Searching crystals that contain aluminium for a chosen minimum direct gap

We search among 13 crystals that contain aluminium for one with a minimum direct gap of 1.2 eV. A difference of 0.1 eV is allowed. Each candidate is calculated in turn with SCAN in GPAW. The table shows the volume per atom for each candidate. These values come from earlier calculations.

| candidate | volume per atom (Å³) |
|---|---|
| AlN (rock salt) | 8.229 |
| AlGa2AsP2 (P3m1) | 21.259 |
| GaAlSb2 (P-4m2) | 28.762 |
| AlGaSbAs (R3m) | 25.626 |
| AlInAsP (Pmm2) | 23.986 |
| GaAlP2 (P3m1) | 20.502 |
| GaAlN2 (P-4m2) | 11.046 |
| AlGa2InAs4 (P-4m2) | 24.083 |
| Al2BiAs (P-4m2) | 27.021 |
| AlGa4As5 (I-4) | 22.819 |
| Al2GaInP4 (Cm) | 21.611 |
| Al2AsP (P3m1) | 21.625 |
| GaAlAs2 (R3m) | 22.831 |

For crystals that contain aluminium, earlier results link volume per atom and minimum direct gap. Where the volume per atom is larger, the minimum direct gap is mostly smaller. This helps us pick candidates.

We start with GaAlSb2. The result is 0.7 eV. The value is below the target. Next comes Al2BiAs, whose volume per atom is smaller at 27.021 Å³. The result is 0.5 eV. The result for Al2BiAs moved away from the target, against the rule of thumb. So the volume per atom is not all that counts. We continue the search. Since the value is too low, we choose AlGa2InAs4, whose volume per atom is smaller at 24.083 Å³. The result is 0.7 eV. The result is too low. A crystal with a smaller volume per atom should help. We choose AlGa4As5, at 22.819 Å³, and get 1.1 eV. With this crystal the search is complete.